### Looking through crystals that contain cobalt for the right formation energy

Here the task was to find, among 14 crystals that contain cobalt, a crystal with a formation energy of −2.600 eV/atom (tolerance 0.060 eV/atom). We worked through them one by one with PBE+U calculations in VASP 6.6.1. What we knew going in was the mean atomic mass of each candidate, shown below.

| candidate | structure | mean atomic mass (u) |
|---|---|---|
| KCo4BiO7 | Cmc2_1 | 46 |
| MgCoSnO4 | Pnma | 38 |
| V4MnCoO12 | C2 | 28 |
| Ca3CrCoO6 | R-3c | 30 |
| CaCo2O4 | Pnma | 32 |
| CoAgSi2O6 | C2/c | 32 |
| Ti2CoAgF11 | C2/m | 31 |
| Na2CaCo2F8 | R-3m | 27 |
| RbNaCoO2 | C2/c | 40 |
| CaCoAgF6 | P-31c | 36 |
| Cs2CoP2O7 | P-42_1m | 42 |
| Sr2CoSe3O9 | P-1 | 41 |
| Sr4Co6MoO16 | Fmm2 | 39 |
| GdFe2CoGe2 | P6/mmm | 79 |

The choice was guided by earlier results for crystals that contain cobalt, where those with a higher mean atomic mass mostly also had a higher formation energy.

We started with Sr4Co6MoO16, which gave −2.055 eV/atom. Since the result was above the target, we moved to a lower mean atomic mass and took Ca3CrCoO6 (30 u), which gave −2.625 eV/atom. That matched the target of −2.600 eV/atom, and the search ended after two runs.